## The maximum zone-centre phonon frequency without LO shift of crystals of three elements: selecting a candidate with a desired value

To find a crystal with a maximum zone-centre phonon frequency without LO shift of 203.62 cm⁻¹, within 20.00 cm⁻¹, among 11 crystals of three elements, the candidates are calculated successively with MACE-MPA-0 in MACE. Earlier calculations provide the volume per atom for every candidate, as given in the following table.

| candidate | volume per atom (Å³) |
|---|---|
| NiPdSn (I4/mmm) | 16.374 |
| Ti5Al6Rh (P4/mmm) | 15.774 |
| Ta5WN3 (Cm) | 13.380 |
| Zn2AgAu (Heusler) | 16.067 |
| ZrSiO4 (I4_1/amd) | 11.361 |
| YInN2 (R-3m) | 13.883 |
| In2Ag3Sn (P4/mmm) | 21.691 |
| ZnAl2O4 (spinel) | 9.768 |
| CaLiIn2 (F-43m) | 23.965 |
| CaInAs (P6_3/mmc) | 25.871 |
| MnNiF6 (R-3) | 12.228 |

Earlier results for crystals of three elements show that those with a larger volume per atom mostly have a lower maximum zone-centre phonon frequency without LO shift, and this guides the choice of candidates.

MnNiF6 is calculated first and gives 585.04 cm⁻¹. Being too high, this value points to a crystal with a larger volume per atom. In2Ag3Sn, with 21.691 Å³, is calculated next and gives 102.98 cm⁻¹. To raise the result, the search moves to a smaller volume per atom, selecting NiPdSn (16.374 Å³). The value obtained is 196.65 cm⁻¹. This crystal is therefore the one sought, and the search ends.